At what strain along [100] under uniaxial stress does Si7C (Pm) have a volume per atom of 16.661 Å³, to within 0.020 Å³? I find out with calculations in LAMMPS, using Tersoff. The available settings are limited to -4.5, -3, -1.5 and 0 %. No other settings can be run.

Beginning with 0 %, I get 16.952 Å³. I next try -3 %, because the current value is too high and stretching a crystal usually gives it more volume. The run gives 16.668 Å³. This meets the target of 16.661 Å³ within the tolerance, so no further run is needed.